Among 14 crystals that contain tantalum, we are looking for an elastic constant C44 of 133 GPa, within 6 GPa, calculating one candidate after another with PET-OMat-S in UPET 0.3.1. From previous calculations we know the volume per atom for every candidate. Here they are:

```
candidate           volume per atom (Å³)
TaAgIr2 (Heusler)                   16.0
TaNbCo4 (P-6m2)                     12.7
ZrTaGe2 (R-3m)                      19.3
TaGaSi (P3_212)                     15.7
Ta2NbN3 (P6_3/mmc)                  11.0
ZrTa2Nb2WN6 (P-6)                   11.8
ScTaPd2Pb2 (R3m)                    22.0
TaCu (NiAs type)                    16.4
Ti2TaSiC4 (P3m1)                    12.9
TaVB2 (R-3m)                        11.0
TaSnPbC (P3m1)                      21.6
Ta4AlInC2 (P-6m2)                   15.2
Ta2Nb2CN3 (P4/mmm)                  11.0
TaSiC (P3_212)                      12.3
```

In earlier results for crystals that contain tantalum, those with a larger volume per atom have tended to show a lower elastic constant C44, and we use that to choose the next candidate. We began with ZrTaGe2, whose elastic constant C44 comes out at 96 GPa. The result is below the target, so the next pick has a smaller volume per atom. That is TaAgIr2, with 16.0 Å³, and it gives 135 GPa. So this is the crystal we were looking for, and the search ends after two runs.